The task is to find the biaxial strain in the (100) plane at which ZrGeO4 (Pmn2_1) has a volume per atom of 11.477 Å³. A deviation of 0.030 Å³ is allowed. Each run is a calculation with rigid-ion Morse, done in LAMMPS 22 Jul 2025. The runs can be done at -1.5, 0, +1.5 and +3 %. No other settings are possible.

At 0 %, the first calculation gives 11.080 Å³. The value so far is too low. We know that stretching a crystal usually gives it more volume. So the next setting is +3 %, on the side this points to. It gives 11.482 Å³. The target of 11.477 Å³ is reached within the tolerance. The search ends after two runs. Between the runs, interpolation puts the exact value of 11.477 Å³ at about +2.96 %.